### Identifying a crystal with a specified mean nearest-neighbour distance among crystals that contain scandium

Among 14 crystals that contain scandium, one with a mean nearest-neighbour distance of 2.0612 Å within 0.0090 Å is sought. Each candidate is calculated separately using rigid-ion Morse in LAMMPS.

Known values of mean atomic mass for each candidate are given in the table.

| candidate | mean atomic mass (u) |
|---|---|
| MgSc4ZnO8 (F-43m) | 28 |
| ScAlO3 (R-3c) | 24 |
| ScAlMgO4 (R3m) | 23 |
| SrSc2TiO6 (Imm2) | 32 |
| Sc2Si2O7 (Fd-3m) | 23 |
| Mg2Sc3AlO8 (R-3m) | 24 |
| Sc2Ti2O7 (Fd-3m) | 27 |
| BaSc2ZrO6 (R32) | 41 |
| ScZnAlO4 (Imma) | 29 |
| MgSc2SnO6 (Imm2) | 33 |
| BaSc2ZrO6 (P4/mmm) | 41 |
| Sc2ZrO5 (Cmc2_1) | 33 |
| Sc2ZnSiO6 (P-6m2) | 28 |
| CaSc2ZrO6 (P2_1/c) | 32 |

Among crystals that contain scandium, a higher mean atomic mass has mostly gone together with a larger mean nearest-neighbour distance in earlier results, and the choice was made accordingly.

The search begins with Mg2Sc3AlO8, which gives 2.0008 Å. Since the value is too low, the next candidate should have a higher mean atomic mass. MgSc4ZnO8 (28 u) is chosen and gives 2.0569 Å. The result matches the target of 2.0612 Å, so this is the crystal sought. The search took two runs.